This report follows a search among 12 films with (11-20) faces. The target is an ionisation energy of 4.76 eV within 0.09 eV, and we calculate each candidate with LDA in SIESTA. These calculations start from structures that we relax beforehand with PBEsol.

For each candidate, the band gap is already known from earlier calculations:

```
candidate,crystal structure,film,band gap (eV)
MgZn2S3(11-20),P3m1,7.7 Å,2.90
YAlO3(11-20),R-3c,7.9 Å,3.98
Zn4HgTe2Se3(11-20),R3m,8.3 Å,1.55
ScGaN2(11-20),R3m,8.3 Å,1.59
PdPtTe2(11-20),R3m,4.0 Å,0.28
Al3In2SbAs4(11-20),R3m,4.2 Å,1.69
AlGaAsN(11-20),P3m1,10.6 Å,0.34
InF3(11-20),R-3c,13.5 Å,2.48
Mg2TeS(11-20),P3m1,10.7 Å,2.41
GeSnSeS(11-20),R3m,4.0 Å,1.03
AlIn2Sb3(11-20),P3m1,9.1 Å,0.79
ZnSiN2(11-20),R3m,7.6 Å,1.34
```

The choice follows a trend from earlier results for films with (11-20) faces: where the band gap is larger, the ionisation energy is mostly higher. The first candidate is Zn4HgTe2Se3(11-20), and its ionisation energy comes out at 5.55 eV. Too high. We therefore turn to GeSnSeS(11-20), whose band gap is smaller at 1.03 eV, and obtain 4.94 eV. The linear estimate through the last two points is a band gap of 0.88 eV. The nearest candidate still open is AlIn2Sb3(11-20), with 0.79 eV. The result is 4.76 eV. This crystal meets the criterion, and the search closes.